# Finding the thickness of a film with (110) faces that gives CdTe (zinc blende) a chosen band gap

The question is at which thickness of a film with (110) faces the band gap of CdTe (zinc blende) reaches 2.567 eV, within 0.020 eV. Calculations with PBE0@PBE in GPAW answer it. Before these calculations, the structures were relaxed with PBEsol. Values can be obtained at 6.9, 11.5, 16.1 and 20.6 Å, but not in between.

The first run, at 6.9 Å, gives 2.942 eV. Too high a result at the end of the range leaves only one direction open. The first run gave such a result. The next run therefore uses 11.5 Å. It yields 2.728 eV. The direction was right, but the step was too small. A run further on, at 16.1 Å, gives 2.566 eV. That is within the tolerance, so no further run is needed.

Every run described so far appears in the table below, in the order in which it was done.

| thickness (Å) | band gap (eV) |
|---|---|
| 6.9 | 2.942 |
| 11.5 | 2.728 |
| 16.1 | 2.566 |